Which thickness of a film with (001) faces brings the mean nearest-neighbour distance of Li2AgSn2 (I4_1/amd) to 2.7792 Å, give or take 0.0001 Å? Runs with PET-OMat-S in UPET 0.3.1 settle it. The available runs cover 5, 9.9, 14.9 and 19.8 Å and nothing in between.

The first run, at 9.9 Å, gives 2.7762 Å. That is too low, and a single run does not show which way to go, so a second run follows at 5 Å. It gives 2.7555 Å. That was the wrong direction, so the next run is at 14.9 Å, on the other side. It gives 2.7792 Å. This lies close enough to the target to end the search.